## Finding the biaxial strain in the (001) plane that gives Si3Ge3N8 (Imm2) a chosen volume per atom

The question is this. At what biaxial strain in the (001) plane does the volume per atom of Si3Ge3N8 (Imm2) reach 9.4 Å³, within 0.1 Å³? We answer it with PET-MAD-S 1.6 calculations in UPET. Bear in mind that the runs are limited to -1.5, 0, +1.5 and +3 %.

Run one, at 0 %, returns 9.0 Å³. The result so far is too low. Physics gives a guide here: stretching a crystal usually gives it more volume. Following it, we choose +1.5 % and obtain 9.2 Å³. Fit a straight line to the last two points. It meets the target at about +3.0 %. So the next run is at +3 %, the nearest setting, and gives 9.4 Å³. The result falls within the tolerance. No further runs are needed.